Which of the sheets that contain zirconium has the wanted work function

Which of 12 sheets that contain zirconium has a work function of 4.42 eV, within 0.04 eV? The work function is calculated for one candidate at a time, with PBE in GPAW.

From earlier calculations, we already have the mean nearest-neighbour distance for each candidate:

| candidate | mean nearest-neighbour distance (Å) |
|---|---|
| Zr2VSe6 | 2.61 |
| ZrHfTe2S2 | 2.67 |
| ZrTaSnSe6 | 2.64 |
| ZrTiTe4 | 2.82 |
| ZrHfSn2Se8 | 2.70 |
| ZrTe5 | 2.90 |
| ZrTiAs2Br2 | 2.60 |
| ZrTiSe4 | 2.61 |
| ZrTaSe4 | 2.63 |
| ZrWS4 | 2.46 |
| Zr2Sn2Te3Se5 | 2.74 |
| ZrTe2 | 2.91 |

The choice is guided by earlier results. In sheets that contain zirconium, a larger mean nearest-neighbour distance mostly comes with a smaller work function.

For Zr2Sn2Te3Se5, the first candidate, the calculation gives 5.55 eV.

Above target, so the search turns to a larger mean nearest-neighbour distance. ZrTe5 has 2.90 Å and gives 4.40 eV.

Close enough. This is the crystal with a result near 4.42 eV, and no more candidates are needed.